For Mg2Si (antifluorite), the aim is a band gap of 0.37 eV, within 0.01 eV. The pressure is varied, and each setting is calculated with r2SCAN in GPAW. Runs can be carried out at 0, 1.5, 3, 4.5 and 6 GPa, and at no other setting.

The initial run is made at 6 GPa and gives 0.35 eV. The first run used an extreme setting, and its value was too low. Only settings on one side therefore remain. The next run uses 3 GPa. It gives 0.40 eV. Drawing a straight line through the two latest points places the target near 4.8 GPa. The run is made at 4.5 GPa, the nearest available setting, and gives 0.37 eV. The target of 0.37 eV is thus met within the tolerance. The search ends after three runs.